We look for the biaxial strain in the (0001) plane that brings the in-plane stress of Ga3InCu4O8 (P-3m1) to 6.36 GPa, allowing a deviation of 0.70 GPa. Each run uses SevenNet-l3i5 in SevenNet. Keep in mind that the crystal can be computed at -3, -1.5, +1.5 and +3 % only.

The first run, at +1.5 %, gives 3.20 GPa. The value so far is too low. Since more stretching needs more tensile stress, the next setting to try is +3 %, which gives 6.05 GPa. The search is therefore complete after two runs, with the result within the tolerance.